To find which of 13 crystals of space group P6_3/mmc reaches a mean nearest-neighbour distance of 2.723 Å to within 0.030 Å, candidates were calculated in turn using PBEsol as implemented in VASP.

The mean atomic mass of each candidate is already known and is listed in the following table.

```
candidate	mean atomic mass (u)
In	114.82
ScInO3	41.55
YOs2	156.46
EuPdSb	126.71
CoNi3	58.75
TiNi3	55.99
Nb2InC	78.16
LaZnPd2	104.28
ZnAl3	36.58
Be2Os	69.42
Zr2VC	61.35
TaRuN2	77.51
Al5C3N	20.55
```

The choice was guided by earlier results for crystals of space group P6_3/mmc, in which a higher mean atomic mass usually accompanied a larger mean nearest-neighbour distance. The search begins with In, which gives 3.300 Å. Too high a value calls for a lower mean atomic mass, so TiNi3, with 55.99 u, follows and gives 2.480 Å. A straight line through the last two results puts the target at a mean atomic mass of about 73.42 u. Of the remaining candidates, Be2Os comes closest with 69.42 u, and it gives 2.264 Å. Against the general tendency, Be2Os lies further from the target, indicating that other factors besides the mean atomic mass play a part. As the value is below the target, LaZnPd2 is chosen next for its higher mean atomic mass of 104.28 u, and it gives 2.723 Å. This crystal is therefore the one that was sought, and the search ended there.